This section looks for a shear modulus of 16 GPa, within 1 GPa, among 11 crystals of space group Cm. We compute the shear modulus of each candidate separately, with r2SCAN+rVV10 in the unnamed plane-wave code.

Earlier calculations give the mean nearest-neighbour distance of each candidate. The table lists these values.

\begin{tabular}{lr}
\hline
candidate & mean nearest-neighbour distance (Å) \\
\hline
Al3In3Bi3AsP2 & 2.5183 \\
Ge7SnTe4 & 2.5332 \\
W2Te3S & 2.5638 \\
GeSnPb6Se8 & 2.7006 \\
W4Te5S3 & 2.5350 \\
ZnBe3TeSe2S & 2.2412 \\
Ge3Sn5Te4 & 2.6744 \\
ZnBe3Te2SeS & 2.2747 \\
W4Te3S5 & 2.4792 \\
MgSn3O4 & 2.0743 \\
Al3In3Bi3As2P & 2.5345 \\
\hline
\end{tabular}

Among crystals of space group Cm, earlier results link a larger mean nearest-neighbour distance to a lower shear modulus in most cases. This guides the search. The search begins with Al3In3Bi3As2P, which gives a shear modulus of 26 GPa. The value exceeds the target. A larger mean nearest-neighbour distance is called for. GeSnPb6Se8 has 2.7006 Å and gives 12 GPa. The last two results define a straight line. It meets the target at a mean nearest-neighbour distance of about 2.6531 Å. Ge3Sn5Te4, at 2.6744 Å, is nearest among those left. It yields 15 GPa. This is the crystal that was sought.